Target: a density of 11.99 g/cm³ for Ga3Pt2 (P-3m1), within 0.01 g/cm³, reached by adjusting the biaxial strain in the (0001) plane. Each run is an r2SCAN calculation in the unnamed code. Runs can be performed at the following settings only: -0.75, 0, +0.75 and +1.5 %.

A first run at 0 % gives 12.17 g/cm³. So far the result is too high. It is known that stretching a crystal usually lowers its density. The next setting was therefore +1.5 %, which gave 11.99 g/cm³. The target of 11.99 g/cm³ is met within the tolerance. The search is complete after two runs.